Target: an effective hole mass of 2.9 mₑ, within 0.1 mₑ, among 8 crystals that contain barium. Each candidate is calculated in turn with PBEsol in FLEUR MaX-R8.1. Structures used here had been relaxed beforehand with PBE.

The table below lists the minimum direct gap of each candidate, taken from earlier calculations.

| candidate | minimum direct gap (eV) |
|---|---|
| Ba2TiPbO6 (P4/mmm) | 1.0 |
| Ba2NaLiPd2H6 (P-3m1) | 1.7 |
| Ba3CdF8 (Pm-3m) | 4.6 |
| BaLi2Se2 (I4/mmm) | 1.6 |
| Ba4PbO5 (I4/mmm) | 1.2 |
| BaLiBi (P-62m) | 0.5 |
| Ba4SrO5 (I4/mmm) | 2.1 |
| Ba4TaGaO8 (C2/m) | 3.3 |

Earlier results for crystals that contain barium show that those with a larger minimum direct gap mostly have a larger effective hole mass. This guides the choice of candidates.

A first calculation for Ba3CdF8 returns 3.3 mₑ.

That is too high, so a crystal with a smaller minimum direct gap is next: Ba4TaGaO8, with a minimum direct gap of 3.3 eV. It gives 2.9 mₑ.

The crystal meets the requirement, so no further candidates are checked. Total: two runs.